The aim is to find the pressure that brings the volume per atom of Ca3Ga (Fm-3m) to 26.2 Å³, within 0.3 Å³. Each run is a BLYP calculation in VASP. For reference, the available settings are 0, 2, 4 and 6 GPa, and no others.

Starting at 0 GPa, the calculation gives 31.4 Å³. It is known that pressure lowers the volume per atom. With the current value too high, the next setting to try is 2 GPa, which yields 29.0 Å³. From the last two runs, a linear estimate gives roughly 4.3 GPa. The next run is at 4 GPa, the nearest available setting, with a result of 27.3 Å³. A linear estimate based on the two most recent runs points to about 5.3 GPa. Running at the nearest setting, 6 GPa, gives 26.0 Å³. That is close enough to the target of 26.2 Å³, and the search stops here.